We want the share of P replaced by Sb at which InP (zinc blende) has a heat capacity at 300 K of 23.81 J/(K·mol of atoms). A deviation of up to 0.07 J/(K·mol of atoms) is acceptable. The calculations use PBEsol in VASP. Only the settings 0, 25, 50, 75 and 100 % are open to us.

We begin at 50 %. The result is 23.59 J/(K·mol of atoms). This value is too low. One run does not show which way to go. So a second run is made at 75 %, and it gives 23.94 J/(K·mol of atoms). No available setting meets the target of 23.81 J/(K·mol of atoms). The neighbours 50 % and 75 % bracket it. Both results miss by more than the tolerance. The nearer one is 75 %, at 23.94 J/(K·mol of atoms). Between the two, a straight line crosses the target near 66 %.